The density of Si (diamond) as we varied the biaxial strain in the (110) plane

What we set out to find was the biaxial strain in the (110) plane that brought the density of Si (diamond) to 2.279 g/cm³ within 0.010 g/cm³, using SCAN calculations in GPAW 26.7.0. Only the settings -3, -1.5, 0, +1.5 and +3 % are admissible for the calculations.

Our first try was at −3 %, which came out at 2.430 g/cm³. Since stretching a crystal usually lowers its density, and our value was too high, we went to 0 % next. It came out at 2.325 g/cm³. From the last two runs, a linear estimate gave about +1.3 %. We could not run exactly there, so we took +1.5 % and got 2.272 g/cm³. So we had hit the target within the tolerance and stopped.